Calculations with PBE in CP2K 2026.2 were used to find the pressure that brings the change in volume per atom of Al2GaInSb4 (Pmm2) to −3.31 % within 0.40 %. Within this data set, the setting takes the values 1, 2, 3 and 4 GPa only.

The initial calculation at 3 GPa yields −5.73 %. Too low. With only one run, the direction is unknown, so 4 GPa was tried next. The result is −7.30 %.

A linear estimate based on the last two runs gives about 1.5 GPa. Of the available settings, 1 GPa is closest. It yields −2.12 %. The last two results, connected by a straight line, meet the target at about 1.7 GPa. At 2 GPa, the closest available setting, the result is −4.02 %. Between the adjacent settings 1 GPa and 2 GPa the result passes the target of −3.31 %, but at neither setting is it within the tolerance. The best available setting is 2 GPa (−4.02 %). Interpolating linearly gives approximately 1.6 GPa.